I looked for the pressure at which the lattice parameter a of YNbO4 (Cmmm) comes to 6.842 Å, within 0.002 Å, using PBEsol in Quantum ESPRESSO 7.5. The available settings for runs are 0, 1.5, 3 and 4.5 GPa, and no others.

I started at 3 GPa, which gives 6.857 Å.

The value so far is too high. Since pressure usually shortens the lattice parameters, the next run was 4.5 GPa, which gave 6.841 Å.

The result is within the tolerance. The search is finished after two runs.

Interpolated between the runs, the value 6.842 Å falls at about 4.41 GPa.